**Finding the share of Sb replaced by P that gives AlSb (zinc blende) its wanted volume per atom**

This search asks at which share of Sb replaced by P AlSb (zinc blende) reaches a volume per atom of 22.580 Å³, within 0.400 Å³. UPET with PET-OMAD-S supplies the values. The available runs use 0, 25, 50, 75 and 100 %, and nothing lies in between.

We start at 0 % and obtain 29.152 Å³.

The search starts at the end of the available range, but the value there is too high. As a result, every remaining candidate lies on one side, and 25 % comes next. It yields 26.681 Å³.

Drawing a straight line through the last two results, we expect the target at about 66 %. The closest setting we can use is 75 %, which yields 22.382 Å³.

This meets the target of 22.580 Å³ within the tolerance, after three runs in total.